**Search over share of Cl replaced by Br for a chosen volume per atom of AcClO (P4/nmm)**

For AcClO (P4/nmm), the share of Cl replaced by Br is varied until the volume per atom reaches 21.842 Å³ within 0.080 Å³. Each run is a PBEsol calculation in the unnamed plane-wave code. Results are available for 0, 25, 50, 75 and 100 %, and nowhere in between.

At 50 %, the starting run gives 21.694 Å³.

Too low so far. A single point cannot tell which way the value moves, so another run is made at 25 %, giving 21.233 Å³.

Moving in this direction took the value further from the target, so the next run switches sides to 75 %. It gives 22.106 Å³.

Between 50 % and 75 %, two neighbouring settings, the results bracket 21.842 Å³, but neither is within the tolerance. 50 % is the nearer of the pair and gives 21.694 Å³. Drawing a straight line between the two results suggests that the target would be reached at about 59 %.